We want the share of Ge replaced by C at which Ge (diamond) has a mean nearest-neighbour distance of 2.534 Å, to within 0.050 Å. The runs use PBE in CP2K 2026.2. The available settings are 0, 25, 50, 75 and 100 %. There are no runs at any other setting.

At 100 %, the result is 1.549 Å. Too low at an extreme setting means the search can only move one way. The next run uses 75 % and returns 1.734 Å. Same direction, one step further: 25 %, with 2.202 Å. That moved toward the target without reaching it. The next run, further on at 0 %, gives 2.501 Å. This lies within the tolerance of the target, and the search is done.